## Finding a target maximum zone-centre phonon frequency without LO shift among crystals of two elements

Among 11 crystals of two elements, one with a maximum zone-centre phonon frequency without LO shift of 273.0 cm⁻¹, within 9.0 cm⁻¹, is sought. Calculations use PET-MAD-S 1.6 in UPET, for one candidate at a time. The mean atomic mass of each candidate is already known. The table lists it.

```json
[
  {"candidate": "ZnSe (P6_422)", "mean atomic mass (u)": 72},
  {"candidate": "Ti2W5 (Fmmm)", "mean atomic mass (u)": 145},
  {"candidate": "Si7Sn (P3m1)", "mean atomic mass (u)": 39},
  {"candidate": "Al2Sn (CdI2 type)", "mean atomic mass (u)": 58},
  {"candidate": "WSe3 (P4/nmm)", "mean atomic mass (u)": 105},
  {"candidate": "ScZn4 (I4/mmm)", "mean atomic mass (u)": 61},
  {"candidate": "ZrV9 (P-6m2)", "mean atomic mass (u)": 55},
  {"candidate": "AlP (wurtzite)", "mean atomic mass (u)": 29},
  {"candidate": "AlCu (WC type)", "mean atomic mass (u)": 45},
  {"candidate": "OsAs2 (Pnnm)", "mean atomic mass (u)": 113},
  {"candidate": "In3Cu2 (C2/m)", "mean atomic mass (u)": 94}
]
```

Among crystals of two elements, earlier results link a higher mean atomic mass to a lower maximum zone-centre phonon frequency without LO shift in most cases. This guides the search.

First comes ZrV9. Its result is 309.5 cm⁻¹. This lies above the target. We therefore try ZnSe, whose mean atomic mass is higher, at 72 u. Its result is 228.1 cm⁻¹. By a straight line through the last two results, the target needs a mean atomic mass of about 63 u. We pick ScZn4, whose mean atomic mass of 61 u is closest. It gives 274.9 cm⁻¹. This crystal meets the target of 273.0 cm⁻¹. No more candidates need testing.